For Na4BrCl3 (Pm-3m), where does the mean nearest-neighbour distance hit 2.782 Å, to within 0.002 Å, as we vary the biaxial strain in the (001) plane? We find out with r2SCAN+D3(BJ) in VASP 6.6.1. Now, runs can be done at 0, +1.5, +3 and +4.5 %, but not at any other setting.

Beginning at 0 %, the result is 2.822 Å.

The first run lay at the limit of the available settings, and its value is too high. Of the settings left, +3 % is taken next. The result is 2.795 Å.

From the last two runs, a straight line suggests about +4.4 %. So +4.5 % is next, being the nearest we have, and it comes out at 2.781 Å.

That result is within the tolerance, and the search ends.